Which of the crystals that contain chromium has the wanted density of states near the Fermi level

The question was which of these 8 crystals that contain chromium has a density of states near the Fermi level of 0.55 states/eV per atom, give or take 0.03 states/eV per atom. I ran the candidates one by one with RPBE in SIESTA. Here is the mean nearest-neighbour distance of each candidate from earlier calculations.

| candidate | mean nearest-neighbour distance (Å) |
|---|---|
| ZrCrF6 (Fm-3m) | 2.053 |
| NbCrO4 (Cmmm) | 2.005 |
| CrAu4 (I4/m) | 2.937 |
| VCrO4 (Cmmm) | 1.926 |
| Cr3GaN (Pm-3m) | 2.086 |
| CrMoN2 (Pmm2) | 2.111 |
| TaCrO4 (Cmmm) | 2.002 |
| CrP (Pnma) | 2.318 |

The choice follows a trend seen for crystals that contain chromium: where the mean nearest-neighbour distance is larger, the density of states near the Fermi level is mostly higher too.

1. NbCrO4 came first, with a result of 0.14 states/eV per atom.
2. That is too low, so I picked a crystal with a larger mean nearest-neighbour distance: CrP, at 2.318 Å. It gave 0.90 states/eV per atom.
3. Drawing a straight line through the last two points gives a mean nearest-neighbour distance of roughly 2.174 Å. CrMoN2, at 2.111 Å, is the nearest one left. It gave 0.68 states/eV per atom.
4. The result was above the target. So I went to a smaller mean nearest-neighbour distance and chose ZrCrF6 (2.053 Å). That gave 0.54 states/eV per atom.

This one fits, so I stopped here.